At which pressure does the volume per atom of Te (Pm-3m) reach 29.048 Å³, to within 0.080 Å³? Calculations with LDA in Quantum ESPRESSO 7.5 are used to find out. Calculations can be run only at the following settings: 0, 1, 2 and 4 GPa.

We begin at 0 GPa, which gives 30.715 Å³. So far the result is too high. Given that pressure lowers the volume per atom, the setting on the side indicated is 1 GPa, and it yields 30.245 Å³. A straight line through the last two runs reaches the target at about 3.5 GPa. The nearest available setting is 4 GPa, which gives 29.039 Å³. The value lies inside the tolerance, so the search finishes with three runs.